Which of 10 films with (11-20) faces that contain phosphorus has an electron affinity of 5.190 eV, within 0.050 eV? To find out, we calculate the electron affinity with WC in GPAW 26.7.0, one candidate at a time. These calculations start from structures that had already been relaxed with another method, PBEsol.

From previous calculations, the candidates have these values of band gap:

```
candidate	crystal structure	film	band gap (eV)
AlGaInP3(11-20)	P3m1	4.0 Å	1.982
Ga4AsPN2(11-20)	–	7 Å, P at the surface	0.652
Al2SbP(11-20)	R3m	4.1 Å	1.853
AlP(11-20)	wurtzite	9.7 Å	1.810
Al2GaP3(11-20)	P3m1	5.8 Å	0.391
AlGaPN(11-20)	P3m1	8.6 Å	1.090
In3SbPN(11-20)	P3m1	8.1 Å	0.216
AlBPN(11-20)	R3m	4.7 Å	0.429
AlIn3P4(11-20)	P3m1	10.2 Å	1.466
Li3AgPCl(11-20)	R3m	7.1 Å	1.778
```

Earlier results for films with (11-20) faces that contain phosphorus offer a useful guide: those with a larger band gap mostly have a smaller electron affinity.

We start with AlIn3P4(11-20), which comes out at 3.922 eV. That falls short of the target, which points to a smaller band gap. The choice is Al2GaP3(11-20), with a band gap of 0.391 eV, and it comes out at 5.198 eV. That matches the target of 5.190 eV, so this crystal is the one the search was after.